Finding the pressure that brings Cu2Se (Pn-3m) to a chosen lattice parameter a

To find where the lattice parameter a of Cu2Se (Pn-3m) comes to 5.093 Å, within 0.006 Å, we vary the pressure and calculate each setting with PET-OMat-S in UPET. We can compute the crystal only at 0, 1.5, 3 and 4.5 GPa.

Starting at 1.5 GPa, we get 5.162 Å.

The current value is too high. It is known that pressure usually shortens the lattice parameters, so the search shifts to 4.5 GPa and finds 5.090 Å.

The value falls inside the tolerance around the target, which ends the search after two runs.